The goal is to find, among 8 crystals of space group P3m1, one with a density of states near the Fermi level of 0.082 states/eV per atom to within 0.010 states/eV per atom. We compute the density of states near the Fermi level candidate by candidate, using PBE+D3(BJ) in Quantum ESPRESSO.

Here is the volume per atom for every candidate, taken from earlier calculations:

```
candidate   volume per atom (Å³)
In2B2PN3                  13.138
InPN2                     13.921
GaIn2Se2S2                25.482
GaCuSb2S5                 19.735
Hg2PCl                    28.428
AuSbPF                    22.019
Al2B2SbN3                 11.048
Al2B2AsN3                 10.178
```

Earlier results for crystals of space group P3m1 show that those with a larger volume per atom mostly have a higher density of states near the Fermi level, so we use that to choose.

We start with GaIn2Se2S2, whose density of states near the Fermi level comes out as 0.441 states/eV per atom. The value is too high. A crystal with a smaller volume per atom is taken next, Al2B2AsN3 (10.178 Å³), and gives 0.077 states/eV per atom. That matches 0.082 states/eV per atom, so the search ends here after two runs.